The goal is an effective electron mass of 0.23 mₑ, within 0.01 mₑ, found among 10 crystals that contain zinc. The effective electron mass of each candidate is calculated in turn with r2SCAN in the unnamed code. From earlier calculations, we already know the minimum direct gap of every candidate. The table lists them.

```json
[
  {"candidate": "ZnSnO3 (R32)", "minimum direct gap (eV)": 1.97},
  {"candidate": "La2ZnSiO6 (R-3)", "minimum direct gap (eV)": 4.80},
  {"candidate": "ZnSe (R3m)", "minimum direct gap (eV)": 1.90},
  {"candidate": "ZnAlPSe (R3m)", "minimum direct gap (eV)": 2.64},
  {"candidate": "MgZn4O5 (I-4m2)", "minimum direct gap (eV)": 1.56},
  {"candidate": "ZnCd5Se3S3 (P3m1)", "minimum direct gap (eV)": 1.10},
  {"candidate": "MgHf2ZnO6 (R3)", "minimum direct gap (eV)": 5.24},
  {"candidate": "ZnTe (P6_3mc)", "minimum direct gap (eV)": 1.79},
  {"candidate": "ZnCd2Se2S (I-4m2)", "minimum direct gap (eV)": 1.32},
  {"candidate": "ScZn4InO7 (P6_3/mmc)", "minimum direct gap (eV)": 1.78}
]
```

Earlier results for crystals that contain zinc show that those with a larger minimum direct gap mostly have a larger effective electron mass. We use this to choose the next candidate.

First up is ZnCd2Se2S, with an effective electron mass of 0.12 mₑ.

The last result sits below the target. Next comes ScZn4InO7, with its larger minimum direct gap of 1.78 eV, and it gives 0.25 mₑ.

That is above the target. A crystal with a smaller minimum direct gap should help, so MgZn4O5 (1.56 eV) is next, giving 0.23 mₑ.

That matches 0.23 mₑ within the tolerance, so this is our crystal.